To find the biaxial strain in the (010) plane at which the volume per atom of HfTe5 (Cmcm) comes to 32.29 Å³ (within 0.10 Å³), I ran PBE+D3(BJ) calculations in GPAW 26.7.0. Keep in mind that calculations could only be done for -2, -1, 0, +1 and +2 %.

A first run at -1 % yields 31.18 Å³. The value so far is too low. Since stretching a crystal usually gives it more volume, the next setting to try is 0 %, which gave 31.71 Å³.

A straight line through the last two runs reaches the target at about +1.1 %. The nearest available setting is +1 %, which gives 32.23 Å³. That is within tolerance of the target, so the search stops here.